Here 11 crystals of space group R-3 are screened for a bulk modulus of 83.7 GPa, with a tolerance of 8.0 GPa, by calculating one candidate after the other with PET-MAD-S 1.6 in UPET. For each candidate, the volume per atom is known from previous calculations and is shown below.

```
candidate  volume per atom (Å³)
TiCu2WO6                  10.40
ZrCu2WO6                  11.20
Pt2Bi3Sb                  25.10
TeSO6                      9.47
MgSnO3                    11.30
In7CCl12                  26.06
HfCu2WO6                  11.11
Si                        18.19
LiBiBr6                   30.01
Ge                        20.94
WSO6                       9.92
```

Earlier results for crystals of space group R-3 show that those with a larger volume per atom mostly have a lower bulk modulus, which helps guide the choice of the next candidate.

1. The first candidate is Ge, and its bulk modulus comes out at 59.0 GPa.
2. Being too low, this calls for a candidate with a volume per atom that is smaller. Si, at 18.19 Å³, gives 81.3 GPa.

Since this meets the target value 83.7 GPa, the search is finished.